To find a crystal among 13 crystals of three elements with a Debye temperature of 410 K, within 20 K, the candidates were calculated one by one with PET-MAD-S 1.6, using UPET. The volume per atom of each candidate was already known from earlier calculations and is listed below.

| candidate | volume per atom (Å³) |
|---|---|
| Nb3Al3C5 (P6_3/mmc) | 11.318 |
| CaLa2Se4 (I-42d) | 26.574 |
| TaNb5Bi6 (Cm) | 23.006 |
| Y2Sc3N5 (Immm) | 12.729 |
| In2TeS (R-3m) | 26.298 |
| Al2AsP (R3m) | 21.701 |
| Al5Sb3As2 (I-4m2) | 26.765 |
| Zn5Se4S (I-4m2) | 22.078 |
| NbAlRu (Amm2) | 15.456 |
| VAlGe2 (R3m) | 18.776 |
| TiNb3N4 (Imm2) | 10.622 |
| TiMoN (I-4m2) | 11.967 |
| In6AsP5 (C222) | 26.155 |

Earlier results for crystals of three elements showed that those with a larger volume per atom mostly had a lower Debye temperature, and this guided the choice of candidates.

For the first candidate, TiMoN, the calculation gave a Debye temperature of 571 K. The value exceeded the target, and NbAlRu, whose volume per atom of 15.456 Å³ was larger, was calculated next. It gave 405 K. With this result the crystal being looked for had been found, after two runs.